The task is to identify which of 14 crystals of space group C2/m that contain aluminium has a bulk modulus of 63.7 GPa, within 6.0 GPa. The bulk modulus is calculated with PET-OMat-S in UPET, one candidate at a time.

For each candidate, the formation energy is available from earlier calculations. The values are as follows.

```
candidate,formation energy (eV/atom)
Ti2AlN3,-1.52
Y6ScAlN8,-1.63
CaZrAl8,-0.15
Al5Fe2Ni3,-0.53
NbAl6W,-0.28
Al3Cu3Ru4,-0.16
Sc3AlInN5,-1.31
YSc8AlGa2N12,-1.51
Al2GaIn3N6,-0.19
Al2CuAg2,-0.07
Al3In5P8,-0.04
TiNbAl6,-0.41
LaY3Al8,-0.53
Sc2AlN3,-1.65
```

In earlier results for crystals of space group C2/m that contain aluminium, the crystals with a higher formation energy mostly have a lower bulk modulus. The search makes use of this. Starting with TiNbAl6, one obtains a bulk modulus of 114.7 GPa. Since the result is too high, the search moves to a higher formation energy. The candidate Al2CuAg2, whose formation energy is −0.07 eV/atom, gives 95.4 GPa. As the result exceeds the target, the next candidate should have a higher formation energy. Al3In5P8, at −0.04 eV/atom, is chosen and yields 64.8 GPa. Accordingly, this is the crystal sought, and the search is concluded.